At what share of Se replaced by S does MgSe (NiAs type) attain a density of 2.638 g/cm³, to within 0.080 g/cm³? Calculations with r2SCAN in the unnamed code are used to answer this. Within this study, a crystal can be evaluated at 0, 16.7, 66.7, 83.3 and 100 % only.

A first calculation is made at 0 % and returns 4.173 g/cm³.

The initial calculation was made at an extreme setting and produced a value above the target. This leaves only settings on one side, and the search proceeds to 66.7 %, for which the result is 3.207 g/cm³.

The last step brought the value closer but fell short, so the setting is advanced to 83.3 %. The result is 2.934 g/cm³.

The previous step went the right way without going far enough. A run at 100 %, beyond it, yields 2.646 g/cm³.

This agrees with the target of 2.638 g/cm³ within the tolerance, and the search ends after four runs.